Using LAMMPS 22 Jul 2025 with MEAM, we search for the biaxial strain in the (001) plane that gives Rh (fcc) a density of 12.518 g/cm³, accepting any result within 0.030 g/cm³ of this value. Runs are available at -3, -2, -1 and 0 % and at no other setting.

At 0 %, the starting point of the search, the result is 12.457 g/cm³. As the current result is too low and stretching a crystal usually lowers its density, the search continues on the side this indicates, with -2 %. That run gives 12.739 g/cm³. Because the runs at -2 % and 0 % fall on either side of the target, the next calculation is placed at -1 %, between them, and yields 12.595 g/cm³. No setting reaches the target of 12.518 g/cm³ within the tolerance. The results for the neighbouring settings -1 % and 0 % lie on either side of it, and 0 %, with 12.457 g/cm³, is the closer one. A straight line through both results crosses the target at approximately -0.4 %.